Calculations with PBEsol in VASP determine the pressure at which the density of Al3As2P (Imm2) comes to 3.44 g/cm³, within 0.02 g/cm³. Runs can be performed at 0, 1.5, 3 and 6 GPa and at no other setting.

The search begins at 0 GPa, giving 3.28 g/cm³. The value so far is too low. Since pressure raises the density, the next setting is 3 GPa, which gives 3.40 g/cm³. Moving further in the same direction, a run at 6 GPa gives 3.51 g/cm³. No setting meets the tolerance. The target 3.44 g/cm³ lies between the results for 3 GPa and 6 GPa, but neither is close enough. The nearest is 3 GPa, with 3.40 g/cm³. Linear interpolation reaches the target at about 4.1 GPa.